**Finding the pressure at which GaSb (zinc blende) has the desired volume per atom**

For GaSb (zinc blende), the pressure is sought at which the volume per atom equals 26.1 Å³ to within 0.1 Å³. The calculations use LDA in CP2K 2026.2. Runs can be carried out at the following settings only: 0, 1, 2, 3 and 4 GPa.

Starting at 0 GPa, the result is 27.8 Å³. It is known that pressure lowers the volume per atom. With the current value too high, this points to 2 GPa as the next setting, which gives 26.9 Å³. A straight line through the last two runs reaches the target at about 3.8 GPa. The nearest setting available is 4 GPa, which gives 26.1 Å³. This is within the tolerance, and the search ends here.